# Searching crystals that contain arsenic for a given band gap

Question: which of 12 crystals that contain arsenic has a band gap of 1.02 eV, within 0.08 eV? We calculate the band gap with B3LYP in the unnamed plane-wave code, one candidate at a time. The geometries come from an earlier relaxation with PBE, not from the method used for the values.

The mean atomic mass of every candidate is already known:

\begin{tabular}{lrr}
\hline
candidate & structure & mean atomic mass (u) \\
\hline
Ga2In3As2P3 & Cm & 72.67 \\
Al3Ga2As2P3 & Cm & 46.32 \\
AlGa2In2As2P3 & Cm & 63.88 \\
FeAs2 & Pnnm & 68.56 \\
Al2AsP & P-4m2 & 39.96 \\
Ga2SbAs & P-4m2 & 84.03 \\
In5AsP4 & R3m & 77.29 \\
Ga5AsP4 & R3m & 54.74 \\
Li2BiAsF12 & P-1 & 32.86 \\
Al3In3Sb2AsP3 & P31m & 69.73 \\
AlAs & zinc blende & 50.95 \\
AlGa4InAs6 & C222 & 72.52 \\
\hline
\end{tabular}

The choice is guided by earlier results for crystals that contain arsenic, in which a higher mean atomic mass mostly meant a smaller band gap. Ga2SbAs first. Its band gap is 0.00 eV. The value falls short. A lower mean atomic mass should help, so AlGa4InAs6, at 72.52 u. It gives 1.24 eV. The last two results, on a straight line, point to a mean atomic mass of about 74.56 u. Ga2In3As2P3 is closest with 72.67 u and gives 1.09 eV. That matches the target of 1.02 eV, so this crystal is the one, found after three runs.